The question here is at which pressure the density of GeSb2Se4 (I-4m2) reaches 6.08 g/cm³, within 0.01 g/cm³. I answered it with PBEsol calculations in GPAW 26.7.0. The calculations can only be done at 0, 0.5, 1 and 1.5 GPa.

The first calculation is at 0 GPa. The result is 5.93 g/cm³. So far the result is too low. Since pressure raises the density, the next setting should be 0.5 GPa. The run with 0.5 GPa gives 5.98 g/cm³. Following a straight line through the last two points, the target lies near 1.50 GPa. The next run is therefore at 1.5 GPa. It gives 6.07 g/cm³. This value is close enough to 6.08 g/cm³. No further runs are needed.